To find which of 10 crystals of space group P4/mmm has a transverse speed of sound of 3.21 km/s within 0.06 km/s, I calculated the transverse speed of sound for one candidate at a time with PET-OMat-S in UPET. The mean nearest-neighbour distance of every candidate is available from previous calculations, listed below.

```
candidate   mean nearest-neighbour distance (Å)
Ba2ScTaO6                                 2.190
Re3MoO12                                  1.893
MnFeNi2                                   2.513
Mn4Co3Pt                                  2.514
Nb4Co4NiRu                                2.613
ZrTiPb2O6                                 2.175
NaLaAsI                                   3.095
V2SiN                                     2.273
HfVCu2O4                                  2.182
Al5Ni3Cu2                                 2.511
```

For crystals of space group P4/mmm, previous results suggest that the mean nearest-neighbour distance and the transverse speed of sound tend to move in opposite directions. So a candidate with a larger mean nearest-neighbour distance is likely to have a lower transverse speed of sound.

First up is Ba2ScTaO6, with a transverse speed of sound of 3.64 km/s. That is too high, so the next candidate should have a larger mean nearest-neighbour distance: Al5Ni3Cu2, with 2.511 Å. It gives 3.21 km/s. So this crystal is the one, found after two runs.